The task is to find, among 8 crystals of three elements, a crystal with a density of 4.557 g/cm³, give or take 0.090 g/cm³. We compute the candidates one by one with PBEsol+U in VASP 6.6.1. The table lists the known mean atomic mass of every candidate.

| candidate | mean atomic mass (u) |
|---|---|
| Zn5HgS6 (P3m1) | 60.0 |
| MnCO3 (R-3c) | 23.0 |
| Mg2SeS (P3m1) | 39.9 |
| MnCdTe2 (P-4m2) | 105.6 |
| SrTiO3 (cubic perovskite) | 36.7 |
| Ti3GeO8 (P2/m) | 28.7 |
| FeSbI (Pmn2_1) | 101.5 |
| MgV2O6 (C2/m) | 24.7 |

In crystals of three elements, a higher density mostly goes with a higher mean atomic mass, according to earlier results. This guides the search.

The search begins with SrTiO3. The result is 5.046 g/cm³. This is too high, so we pick a crystal with a lower mean atomic mass: MgV2O6, at 24.7 u. It gives 3.115 g/cm³. A straight line through the last two results puts the target at a mean atomic mass of about 33.7 u. Of the remaining crystals, Ti3GeO8 comes nearest (28.7 u). It gives 4.548 g/cm³. So Ti3GeO8 is the answer, with 4.548 g/cm³. It took three runs.